## Search over pressure for a target band gap in ZnCdTe2 (R3m)

Calculations with PBE in GPAW were used to determine at which pressure the band gap of ZnCdTe2 (R3m) comes to 0.791 eV, within 0.007 eV. Runs are available at 0, 0.5, 1 and 2 GPa and at no other settings, which means the setting in question can only be one of these.

The search begins at 0 GPa, where the result is 0.659 eV.

With the first run placed at an extreme setting and its result too low, the remaining choices all lay on one side of it. The search therefore continued with 0.5 GPa, and the result there was 0.696 eV.

A linear estimate from the last two results places the target near 1.78 GPa. The closest setting available is 2 GPa, where the value is 0.794 eV.

That is close enough to 0.791 eV to fall within the tolerance, and no further runs were needed.

The table below lists every run described above, in the order in which it was carried out.

| pressure (GPa) | band gap (eV) |
|---|---|
| 0 | 0.659 |
| 0.5 | 0.696 |
| 2 | 0.794 |